We ask at which strain along [11-20] under uniaxial stress the transverse strain of Ba2LaFe3O9 (P-3m1) reaches −0.484 %, within 0.050 %. LDA calculations in VASP 6.6.1 answer this. Calculations are available only at -2, -1, +1 and +2 %.

The first run, at −2 %, gives 0.526 %. So far the value is too high. The next setting is +1 %, chosen because a crystal that is stretched in one direction usually shrinks across it. It gives −0.247 %. A straight line through the last two points meets the target near +1.9 %. We take +2 %, the nearest setting, which gives −0.485 %. This is within the tolerance of the target, so the search stops.